Adjusting the biaxial strain in the (001) plane to obtain a chosen mean nearest-neighbour distance for Co3Cu3Pt2 (P4mm)

At which biaxial strain in the (001) plane does the mean nearest-neighbour distance of Co3Cu3Pt2 (P4mm) come to 2.5079 Å, within 0.0030 Å? This question is answered here with EAM calculations in LAMMPS 22 Jul 2025. Only the settings -3, -2, -1 and 0 % were available for the runs.

The first run, at 0 %, gives 2.5419 Å.

It is known that stretching a crystal usually moves its atoms apart. As the current value was too high, this pointed towards −2 %, and that run returned 2.5074 Å.

This is close enough to the target of 2.5079 Å, so the search ended after two runs.

If one interpolates between the runs, the value of exactly 2.5079 Å would lie at about −1.97 %.